I wanted to find the biaxial strain in the (0001) plane at which HfVN2 (P-6m2) has a volume per atom of 9.868 Å³ (tolerance 0.030 Å³), so I ran VASP with r2SCAN at several settings. Any run I do has to be at one of -1.2, 0, +1.2 and +2.4 %, as no other settings are possible.

The first calculation was at 0 %. It came out at 10.069 Å³. The value so far was too high. Since stretching a crystal usually gives it more volume, I knew which side to go to, and the next run at -1.2 % gave 9.885 Å³. This is close enough to 9.868 Å³, and the search ended with that run.